Strain along [11-20] under uniaxial stress as a means of fixing the minimum direct gap of GaSe (R3m)

For GaSe (R3m), the strain along [11-20] under uniaxial stress is sought that gives a minimum direct gap of 1.819 eV, with a tolerance of 0.010 eV. All runs use HSE06+D3 in VASP. Calculations can be carried out at the following settings only: -0.8, 0, +0.8 and +1.6 %.

Run 1, at −0.8 %, gives 1.983 eV. The first run used an end setting of the range and its result was too high, so only settings on one side remain. The next is 0 %, which gives 1.903 eV. Estimate (straight line through the last two runs): about +0.84 %. Next run at +0.8 %, nearest available. Result: 1.824 eV. The result agrees with the target of 1.819 eV to within the tolerance, so the search is complete after three runs.